We want the biaxial strain in the (0001) plane that brings the density of Zr4Al3 (P6/mmm) to 5.38 g/cm³, to within 0.02 g/cm³. Calculations with r2SCAN in VASP are used to find it. Only the settings -2.4, -1.2, 0, +1.2 and +2.4 % can be used for runs.

Our first setting is -1.2 %. The result is 5.46 g/cm³.

So far the result is too high, and stretching a crystal usually lowers its density. The search therefore moves to 0 %, on the side that corrects this, and obtains 5.37 g/cm³. This meets the target within the tolerance, and the search is complete after two runs.